Adjusting biaxial strain in the (0001) plane to reach a target density of states near the Fermi level for NbInS4 (P-6m2)

This section determines the biaxial strain in the (0001) plane for which the density of states near the Fermi level of NbInS4 (P-6m2) is 1.03 states/eV per atom within 0.01 states/eV per atom. All runs use LDA in GPAW with local orbitals. Structural relaxation had been carried out beforehand with PBE+D3(BJ). Runs are available at 0, +0.8, +1.6 and +2.4 % and at no intermediate or further settings.

The run at 0 % is the first and gives 0.95 states/eV per atom. With the first run at the edge of the range giving too low a value, the search could only move in one direction. +1.6 % was therefore used next and gave 1.08 states/eV per atom. Drawing a straight line through the last two points puts the target near +0.98 %. The run at +0.8 %, the nearest available setting, gives 1.02 states/eV per atom. The result is within the tolerance, which ends the search. In total, three runs were needed.